Finding the share of Te replaced by Se that gives GaTe (single layer) a chosen mean nearest-neighbour distance

The question is which share of Te replaced by Se brings the mean nearest-neighbour distance of GaTe (single layer) to 2.542 Å, within 0.005 Å. Calculations with r2SCAN in GPAW 26.7.0 answer it. The set of possible settings is limited to 0, 33.3, 66.7, 83.3 and 100 %.

Starting at 83.3 % yields 2.458 Å.
This undershoots the target. A second setting, 100 %, tests the direction. The result is 2.443 Å.
The step increased the distance to the target. The search reverses to 66.7 %, which gives 2.472 Å.
The last step helped but fell short. At 33.3 %, further along, the result is 2.508 Å.
A straight line through the last two results points to roughly 2 %. The next run uses 0 %, the nearest setting. It yields 2.544 Å.
This matches the target within the tolerance. The search ends here.